## Crystals of four elements: looking for a chosen volume per atom

The aim is a crystal with a volume per atom of 23.17 Å³, within 0.70 Å³, chosen from 11 crystals of four elements. Candidates are calculated one by one with PBE in VASP 6.6.1.

I already know the mean atomic mass of all candidates. Here it is:

| candidate | structure | mean atomic mass (u) |
|---|---|---|
| Hf3Nb3Al2C4 | P-3m1 | 76.3 |
| AlGaBi2O6 | R3 | 61.1 |
| Nb6Zn16FeCo6 | Fm-3m | 69.4 |
| Cu2HgSiSe4 | I-4 | 84.0 |
| MgVCu2O4 | P-6m2 | 33.3 |
| In2Ag3Au3Sn | P3m1 | 140.3 |
| LuMn2Fe2Ge2 | P2_12_12 | 77.4 |
| Ag3Bi2SbTe6 | P-3m1 | 135.7 |
| K2AgSbCl6 | Fm-3m | 52.1 |
| Co3Sn2SeS | R3m | 75.0 |
| PrFe4Cu5Ge4 | I4/mcm | 69.5 |

I rely on a pattern seen earlier for crystals of four elements: those with a higher mean atomic mass mostly show a larger volume per atom. I start with MgVCu2O4, whose volume per atom comes out at 11.72 Å³. The result is too low. The next candidate should have a higher mean atomic mass, so I take Cu2HgSiSe4, with 84.0 u, and obtain 23.46 Å³. Cu2HgSiSe4 meets the target of 23.17 Å³ with 23.46 Å³, after two runs.